Question: which of 10 crystals of space group P6/mmm has a transverse speed of sound of 4.563 km/s, within 0.100 km/s? The transverse speed of sound is calculated with PET-OMat-S in UPET, one candidate at a time.

The table lists the mean nearest-neighbour distance of each candidate. The values come from earlier calculations.

| candidate | mean nearest-neighbour distance (Å) |
|---|---|
| YMn2Al3 | 2.647 |
| LuCo5 | 2.482 |
| NbB2 | 2.018 |
| TiCo6Si6 | 2.357 |
| BaGa2 | 2.928 |
| LaYGa4Rh6 | 2.634 |
| ScCo3P2 | 2.354 |
| CaZn2Pd3 | 2.690 |
| Ti | 2.706 |
| ThCu2 | 2.706 |

For crystals of space group P6/mmm, a larger mean nearest-neighbour distance mostly goes with a lower transverse speed of sound. We use this to pick the next candidate. The search begins with YMn2Al3, whose transverse speed of sound is 3.464 km/s. The last result is too low. So a crystal with a smaller mean nearest-neighbour distance is next: TiCo6Si6, with 2.357 Å. It gives 4.577 km/s. The result is within the tolerance. The search ends with this crystal.